# Tuning the band gap of BeO (P4_2/mnm) by thickness of a film with (001) faces

Target: a band gap of 5.51 eV for BeO (P4_2/mnm), within 0.01 eV. Variable: thickness of a film with (001) faces. Method: PBEsol in VASP 6.6.1. The set of possible settings is fixed. It consists of 5.4, 8.1, 10.8 and 13.4 Å.

The search begins at 8.1 Å, with a result of 5.45 eV. The result is below the target. To find the direction, a second run is made at 5.4 Å. Result: 5.36 eV. Reverse the direction. The run at 13.4 Å gives 5.53 eV. The results at 8.1 Å and 13.4 Å bracket the target. So 10.8 Å is next. Result: 5.51 eV. The target was 5.51 eV. This result is within the tolerance, so the search ends.

Below is every run from the text above, in the order of calculation.

```
thickness (Å)  band gap (eV)
8.1                     5.45
5.4                     5.36
13.4                    5.53
10.8                    5.51
```